Which of 13 crystals of space group I-4m2 has a volume per atom of 18.718 Å³, within 0.700 Å³? Each candidate is calculated in turn. The calculations use PET-OMat-S in UPET 0.3.1.

Each candidate's mean atomic mass is given in the following table.

| candidate | mean atomic mass (u) |
|---|---|
| SiPb | 117.6 |
| TiCoNiSi2 | 44.3 |
| Cd5TeSe4 | 100.6 |
| LaTaZn2N4 | 63.3 |
| Mg2TaBiN4 | 61.8 |
| Ga2InP3 | 57.9 |
| AlGa2P2N | 40.4 |
| Al2InAsP2 | 50.9 |
| Mn2NiSi | 49.2 |
| CaCoAgAs2 | 71.3 |
| AlIn2As3 | 80.2 |
| GaIn4Bi5 | 157.4 |
| NbAl2Ru | 62.0 |

Among crystals of space group I-4m2, a higher mean atomic mass mostly goes with a larger volume per atom. Earlier results show this. The choice of candidate follows from it.

The opening candidate is TiCoNiSi2, with a result of 12.867 Å³. That is too low. The next candidate has a higher mean atomic mass. It is CaCoAgAs2, with a mean atomic mass of 71.3 u. It gives 19.017 Å³. The match is found. The search ends here, after two runs.